The task is to determine at which share of Th replaced by Y the density of ThN (rock salt) comes to 7.501 g/cm³ within 0.300 g/cm³. Each run is an r2SCAN calculation in VASP. The setting cannot be varied freely here, because results can be obtained at 0, 25, 50, 75 and 100 % and at no other values.

Our first run is made at 25 %, and it gives 10.443 g/cm³. This is too high, and a single run does not tell us which way to go, so we make a second run at 75 %. It gives 7.471 g/cm³. The result lies within the tolerance, and the search for 7.501 g/cm³ is complete after two runs. An interpolation between the runs places the exact value of 7.501 g/cm³ at about 74.5 %.